Among 12 cadmium-doped crystals, we seek one whose change in volume per atom is 2.604 %, within 0.100 %. Calculations with PBEsol in the unnamed code check the candidates one at a time.

Past calculations have worked out the distance to the site's neighbours for each of these crystals. The table below collects them.

```
candidate   crystal structure                      defect  mean distance to neighbours (Å)
AlGa2InO6                  R3  Cd-doped, cell of 40 atoms                            2.190
AgPd2Sn                P4/mmm  Cd-doped, cell of 32 atoms                            2.863
Ti4Bi2O11                C2/m  Cd-doped, cell of 51 atoms                            2.328
AlAgO2                 Pna2_1  Cd-doped, cell of 32 atoms                            2.151
Pd5GeSn                P4/mmm  Cd-doped, cell of 28 atoms                            2.828
AlIn2AsN2                  Pm  Cd-doped, cell of 24 atoms                            2.309
MnCuO2                   C2/m  Cd-doped, cell of 36 atoms                            2.215
AlGa3In4N8                 Cm  Cd-doped, cell of 32 atoms                            2.208
PaNa3F8                I4/mmm  Cd-doped, cell of 24 atoms                            2.332
Cu2ZnSnS4               I-42m  Cd-doped, cell of 40 atoms                            2.501
CuInS2                  P-4m2  Cd-doped, cell of 32 atoms                            2.504
In3Ag4Au                P-6m2  Cd-doped, cell of 32 atoms                            3.227
```

A rule of thumb guides the next pick. In earlier results for cadmium-doped crystals, those with a larger distance to the site's neighbours mostly have a smaller change in volume per atom.

First up is Cd-doped AlGa3In4N8, with a change in volume per atom of -0.003 %.

To bring the value up, we need a smaller distance to the site's neighbours. Cd-doped AlAgO2 has 2.151 Å and gives 2.727 %.

That is too high. So the next crystal should have a larger distance to the site's neighbours. We pick Cd-doped AlGa2InO6, with 2.190 Å. It gives 2.610 %.

That matches the target of 2.604 %. The search ends here, after three runs.